The task is to find the thickness of a film with (11-20) faces that gives ZrHfN2 (P-6m2) a mean nearest-neighbour distance of 2.147 Å, to within 0.004 Å. The mean nearest-neighbour distance is calculated with PET-MAD-S 1.6 in UPET 0.3.1. Runs are possible at 4.7, 6.3, 7.9 and 9.4 Å and at no other setting.

We begin at 4.7 Å. The result is 2.115 Å. The opening run sat at one end of the range of settings. Its value is too low. This leaves only the settings on one side. The search continues with 7.9 Å, which yields 2.172 Å. Since the target falls between the values at 4.7 Å and 7.9 Å, we try 6.3 Å. The result is 2.148 Å. The tolerance is satisfied. The search therefore ends.

For reference, the next table records every run in this section. The rows follow the order in which the runs were made.

| thickness (Å) | mean nearest-neighbour distance (Å) |
|---|---|
| 4.7 | 2.115 |
| 7.9 | 2.172 |
| 6.3 | 2.148 |